For WSnO5 (I4mm), the mean nearest-neighbour distance depends on the pressure. We look for the setting that gives 1.864 Å, within 0.001 Å, using PBE in VASP 6.6.1. The choice is restricted. Runs are possible at 0, 2, 4 and 8 GPa, and not at values in between.

Our first run is at 4 GPa. It yields 1.858 Å.

Here the result is too low. Since pressure usually brings the atoms closer together, we can tell where to look rather than guess. The next run uses 2 GPa, and it yields 1.865 Å.

The result lies within the tolerance, so no further runs are needed.

Between the runs, an interpolation places exactly 1.864 Å at about 2.29 GPa.